Here we ask which of 11 crystals of space group C2 comes within 0.1 eV of a band gap of 1.4 eV. Calculations with HSE06@PBE in GPAW are run for one candidate after another. For the geometry, we relied on structures that had already been relaxed with PBE+D3(BJ).

We already know the mean atomic mass of all candidates, as the following table shows.

| candidate | mean atomic mass (u) |
|---|---|
| ZnHg2Se3 | 117 |
| ZnHg2S3 | 94 |
| P4S3O3 | 27 |
| NbI2O | 91 |
| LuYCl6 | 60 |
| ZnHg2Te3 | 142 |
| Bi4S3O3 | 98 |
| SiSnPb2Cl12 | 62 |
| NbIBrO | 79 |
| Sb4S3O3 | 63 |
| SeS2 | 48 |

For crystals of space group C2, earlier results point to an opposite trend: a higher mean atomic mass mostly means a smaller band gap. That trend guides our choice.

We begin with NbIBrO, which gives 1.6 eV.

We are too high, which points to a crystal with a higher mean atomic mass. With 91 u, NbI2O fits, and it gives 1.6 eV.

The value lies above the target, so we turn to ZnHg2S3, whose mean atomic mass of 94 u is higher. It comes out at 2.1 eV.

With ZnHg2S3 we ended up further from the target, contrary to the rule of thumb. Clearly mean atomic mass does not decide everything, and we continue. We are too high, which points to a crystal with a higher mean atomic mass. With 117 u, ZnHg2Se3 fits, and it gives 1.2 eV.

The value lies below the target, so we turn to Bi4S3O3, whose mean atomic mass of 98 u is lower. It comes out at 1.4 eV.

That makes this crystal the one we wanted, and the search is done.